Crystals that contain caesium: search by band gap

Problem: which of 8 crystals that contain caesium has a band gap of 2.030 eV within 0.100 eV? The band gap is calculated one candidate at a time with revPBE in Elk 10.4.9. All calculations use structures previously relaxed with PBEsol.

Known mean atomic mass of the candidates:

| candidate | structure | mean atomic mass (u) |
|---|---|---|
| Cs2S | P6_3/mmc | 99.29 |
| CsI | CsCl type | 129.91 |
| CsAu | CsCl type | 164.94 |
| CsCaHfNbO6 | F-43m | 54.04 |
| CsBr | CsCl type | 106.41 |
| Cs2Te | P6_3/mmc | 131.14 |
| Cs2Se | P6_3/mmc | 114.93 |
| CsCl | CsCl type | 84.18 |

Among crystals that contain caesium, a higher mean atomic mass has in earlier results mostly gone with a smaller band gap. The choice of candidates follows this rule.

1. The first candidate is Cs2Se, with a band gap of 2.243 eV.
2. Too high. Next: Cs2Te, with a higher mean atomic mass (131.14 u). Result: 2.036 eV.

With this result the crystal matches the target of 2.030 eV within the tolerance, and the search stops.